**Searching among crystals of space group Fm-3m that contain oxygen for a wanted lattice parameter a**

Target: a lattice parameter a of 8.1440 Å, with a tolerance of 0.0300 Å. Candidates: 12 crystals of space group Fm-3m that contain oxygen. Each is calculated in turn with r2SCAN in GPAW. Below, each candidate appears with its mean atomic mass, which is already known.

\begin{tabular}{lr}
\hline
candidate & mean atomic mass (u) \\
\hline
CaV2O6 & 26 \\
Sr2CuWO6 & 52 \\
La2TiCoO6 & 48 \\
WMoO6 & 47 \\
ScTaPb2O6 & 74 \\
Ba2ZrTiO6 & 51 \\
KHf2BiO6 & 70 \\
ZrSn2PbO6 & 63 \\
Rb2TaNbO6 & 54 \\
Sr2CaMoO6 & 41 \\
Sr2HfSnO6 & 57 \\
Rb2NbVO6 & 41 \\
\hline
\end{tabular}

We choose candidates with one rule in mind: in earlier results for crystals of space group Fm-3m that contain oxygen, those with a higher mean atomic mass mostly had a larger lattice parameter a.

The calculation for Rb2NbVO6, our first candidate, gives a lattice parameter a of 7.8934 Å. Because the result is too low, Sr2CuWO6 is calculated next. Its mean atomic mass of 52 u is higher, and it yields 7.9237 Å. The result is below the target, which points to a crystal with a higher mean atomic mass. For ZrSn2PbO6, with a mean atomic mass of 63 u, the value obtained is 8.3456 Å. Drawing a straight line through the two latest results gives a mean atomic mass of about 58 u. We take Sr2HfSnO6, at 57 u the closest of those left, and get 8.1729 Å. That matches the target within the tolerance. This crystal is the one we were looking for.